# Change in volume per atom of MgZnCd2Te4 (Pm) as a function of pressure

For MgZnCd2Te4 (Pm), the pressure is sought that gives a change in volume per atom of -7.2 %, with a tolerance of 0.5 %. All runs use PET-OMAD-S in UPET 0.3.1. Only the settings 1.5, 3, 4.5 and 6 GPa are available for the calculations.

First setting: 1.5 GPa. Result: -3.4 %. The first run used an end setting of the range and its result was too high, so only settings on one side remain. The next is 4.5 GPa, which gives -8.7 %. Estimate (straight line through the last two runs): about 3.7 GPa. Next run at 3 GPa, nearest available. Result: -6.2 %. The search ends without a match. Settings 3 GPa and 4.5 GPa are adjacent, and their results bracket the target of -7.2 %, yet both fall outside the tolerance. The closest is 3 GPa, giving -6.2 %. Linear interpolation between them places the target at about 3.6 GPa.